We search 9 crystals that contain vanadium for a Young's modulus of 178 GPa, within 10 GPa, calculating one candidate after another with SevenNet-l3i5 as implemented in SevenNet 0.13.0. Each candidate's formation energy has been calculated before, and the values are gathered here.

\begin{tabular}{lrr}
\hline
candidate & structure & formation energy (eV/atom) \\
\hline
Hf2VC3 & P-3m1 & -0.771 \\
Ta3VC4 & Cmmm & -0.572 \\
TiVSi2Ge2 & F222 & -0.364 \\
VNiSi & half-Heusler & -0.360 \\
TiV3Pd4Si4 & Pm & -0.591 \\
VNiAs & half-Heusler & -0.238 \\
ZrV3Si8 & C222 & -0.462 \\
HfV2C3 & P-3m1 & -0.607 \\
Ta4VN5 & I4/m & -0.980 \\
\hline
\end{tabular}

Among crystals that contain vanadium, earlier results indicate that the formation energy and the Young's modulus tend to move in opposite directions. This is used to guide the choice.

First up is HfV2C3, which gives 404 GPa. Since the result is above the target, the next candidate should have a higher formation energy. We pick VNiAs (−0.238 eV/atom), which gives 64 GPa. With the result below the target, we try ZrV3Si8, whose formation energy of −0.462 eV/atom is lower. Its result is 179 GPa. So this crystal is the one sought, found in three runs.